Using PBE in the unnamed code, we search for the biaxial strain in the (001) plane at which Zn4Cd2Te3S3 (Cm) has a density of 5.019 g/cm³, to within 0.010 g/cm³. Calculations are available only at 0, +1, +2 and +3 %.

We begin at 0 %, which gives 5.038 g/cm³.
The value so far is too high. Since stretching a crystal usually lowers its density, the next run used +1 %, which gave 4.990 g/cm³.
The search ends unsuccessfully: 0 % and +1 % are neighbours whose results enclose 5.019 g/cm³, yet both miss the tolerance. Interpolating linearly gives about +0.4 %. Of the two, 0 % is closer, at 5.038 g/cm³.